# Reaching a target density in GeBiSbTe4 (R3m) by adjusting the biaxial strain in the (0001) plane

We want to find the biaxial strain in the (0001) plane at which GeBiSbTe4 (R3m) has a density of 6.64 g/cm³, give or take 0.01 g/cm³. To find it, we run rVV10 calculations in the unnamed code. The available settings are limited to -1.6, -0.8, 0, +0.8 and +1.6 %.

At +1.6 %, the first calculation yields 6.54 g/cm³. Our current value is too low, and stretching a crystal usually lowers its density. The search therefore moves to 0 %, which gives 6.64 g/cm³. This lies within the tolerance around the target of 6.64 g/cm³, and the search stops after two runs.